At which biaxial strain in the (100) plane does the volume per atom of CoCuGe2 (Pmn2_1) come to 13.384 Å³, within 0.009 Å³? Calculations with PBEsol in the unnamed code answer the question. For this question, the data set offers runs at -1, -0.5, 0, +0.5 and +1 % and nowhere else.

The search begins at -0.5 %, which gives 13.423 Å³. So far the result is too high. Because stretching a crystal usually gives it more volume, the next run uses -1 % and obtains 13.379 Å³. That meets the target: at -1 %, the result is 13.379 Å³.